We search 10 crystals that contain caesium for a maximum zone-centre phonon frequency without LO shift of 802 cm⁻¹, allowing a tolerance of 20 cm⁻¹. Each candidate is treated individually with MACE 0.3.16 at the MACE-MPA-0 level.

Previously calculated values of the bulk modulus are available for all candidates and are reported in the table that follows.

```
candidate     structure  bulk modulus (GPa)
CsInS2           I4/mcm               20.06
CsLuTi2O6        P4/mmm              178.51
CsKNb2O6         P4/mmm              158.46
Cs2GaAuI6        P4/mmm               17.33
Cs2K3AgTeO2       P-4m2               20.63
Cs2SnI6           Fm-3m                9.07
CsGaRe2O6        P4/mmm              147.89
Cs4TiSnI12         R-3m                7.42
CsCrS2             R-3m               50.31
Cs2Sr2Br3Cl3      P-4m2               19.33
```

Within crystals that contain caesium, a higher bulk modulus has mostly been found together with a higher maximum zone-centre phonon frequency without LO shift in previous results, and this observation informs which candidate is examined next.

For the first candidate, CsGaRe2O6, the calculation yields 659 cm⁻¹. With the result too low, CsLuTi2O6 is selected for its higher bulk modulus (178.51 GPa). Its calculated value is 801 cm⁻¹. With this result, the desired crystal has been found after two runs in total.